# A search of crystals of space group C2 by effective electron mass

There are 13 crystals of space group C2 to choose from. The target is an effective electron mass of 0.60 mₑ, with a tolerance of 0.07 mₑ. The candidates are calculated one after another with PBEsol in VASP.

We begin with known values. The following table gives the band gap of each candidate from earlier calculations.

| candidate | band gap (eV) |
|---|---|
| HfWO5 | 2.43 |
| Mg2Cd2TeSe3 | 1.36 |
| Na3LiAl4O8 | 3.81 |
| Li2In2Te3S | 1.38 |
| Y3Ta2Al3O14 | 3.53 |
| YAl2Ga2InN6 | 1.44 |
| Mg2Cd2Te3Se | 1.37 |
| GaPSe2S2 | 1.51 |
| LaAlSi2O7 | 4.66 |
| SnCO4 | 1.26 |
| CdSi2PbO7 | 1.27 |
| Zr2HfO6 | 4.65 |
| HfMoO5 | 1.93 |

The choice of candidate follows earlier results. For crystals of space group C2, the band gap and the effective electron mass mostly rise together.

The first crystal to be calculated is Y3Ta2Al3O14. It gives 1.83 mₑ.

This is too high. The next choice is Mg2Cd2Te3Se, which has a smaller band gap of 1.37 eV. Its result is 0.13 mₑ.

Following a linear estimate, the target should lie at a band gap of about 1.97 eV. No remaining crystal is closer to this than HfMoO5, at 1.93 eV. Its result is 2.26 mₑ.

A straight line through the last two results puts the target at a band gap of about 1.49 eV. Of the remaining candidates, GaPSe2S2 comes nearest, with 1.51 eV. It gives 0.64 mₑ.

GaPSe2S2 gives 0.64 mₑ, which is close enough to 0.60 mₑ. The whole search used four runs.